Among 14 crystals that contain rhodium, one with a mean nearest-neighbour distance of 2.53 Å within 0.01 Å is sought. Candidates are calculated one after another using PBEsol in VASP.

The table below lists the candidates together with their known mean atomic mass.

| candidate | structure | mean atomic mass (u) |
|---|---|---|
| Al3NiPtRh | P3m1 | 73 |
| RhRu7 | P-6m2 | 101 |
| Cu2PtRh | P3m1 | 106 |
| RhRu | P4/mmm | 102 |
| Li4AlGaRh2 | P-4m2 | 41 |
| Cu3Rh | Cmme | 73 |
| PdRh3 | Cu3Au type | 104 |
| Al5Rh4Ir | P4/m | 74 |
| CoRh | Cmcm | 81 |
| Zr2AlRh4Bi | R-3m | 104 |
| Al8CoCu2Rh | P422 | 42 |
| PtRhIr2 | P4/mmm | 171 |
| Li2AlRhO4 | P-3m1 | 26 |
| CuRh2Sn | Heusler | 97 |

The choice of candidates rests on a trend seen in earlier results for crystals that contain rhodium, where a higher mean atomic mass mostly comes with a larger mean nearest-neighbour distance.

1. The initial calculation, for Al8CoCu2Rh, yields 2.47 Å.
2. A result below the target calls for a crystal with a higher mean atomic mass. The next candidate, Al3NiPtRh (73 u), gives 2.53 Å.

This crystal thus meets the target of 2.53 Å within the tolerance and ends the search after two runs.